The volume per atom of WTeSe3O3 (Cmm2) as a function of pressure

This section locates, by LDA calculations in VASP 6.6.1, the pressure for which the volume per atom of WTeSe3O3 (Cmm2) equals 23.3 Å³ within 0.2 Å³. Calculations are available only at 0, 1, 2, 3 and 4 GPa.

The calculation at 4 GPa, the starting point, gives 21.2 Å³.

It is known that pressure lowers the volume per atom. As the result was too low, the search moved to 3 GPa and obtained 23.3 Å³. The target of 23.3 Å³ is thus met within the tolerance, and the search stops here.